Screening crystals that contain niobium by longitudinal speed of sound

We search 12 crystals that contain niobium for a longitudinal speed of sound of 6.89 km/s, with a tolerance of 0.10 km/s, calculating one candidate at a time with PET-MAD-S 1.6 in UPET. We already know the mean atomic mass of all the candidates. The values are listed below.

| candidate | structure | mean atomic mass (u) |
|---|---|---|
| Ti2TaNbN4 | P2/m | 53.2 |
| Nb2MoCN2 | P3m1 | 53.6 |
| Nb2W3 | I4/mmm | 147.5 |
| ZrNbCN | P3m1 | 52.5 |
| SrNbO3 | cubic perovskite | 45.7 |
| TiTaNbC3 | I4mm | 59.6 |
| Nb2Mo3N5 | P-6m2 | 54.4 |
| HfNbN2 | Pmm2 | 74.9 |
| TaNbN2 | Pmm2 | 75.5 |
| Nb3Ga3N8 | Pm | 42.9 |
| NbVN2 | P-6 | 43.0 |
| Nb7V | I4/mmm | 87.7 |

For crystals that contain niobium, previous calculations suggest that as the mean atomic mass rises, the longitudinal speed of sound tends to fall. We choose the next candidate on that basis.

We start with SrNbO3. Its longitudinal speed of sound is calculated to be 7.14 km/s.

Since the value is too high, we try ZrNbCN, whose mean atomic mass is higher at 52.5 u. The result is 8.02 km/s.

This result for ZrNbCN goes against the rule of thumb, moving away from the target. The mean atomic mass is evidently not the only factor, so the search goes on. To bring the value down, we pick a crystal with a higher mean atomic mass: TaNbN2, at 75.5 u. This gives 6.96 km/s.

That is within the tolerance, so the search ends here after three runs.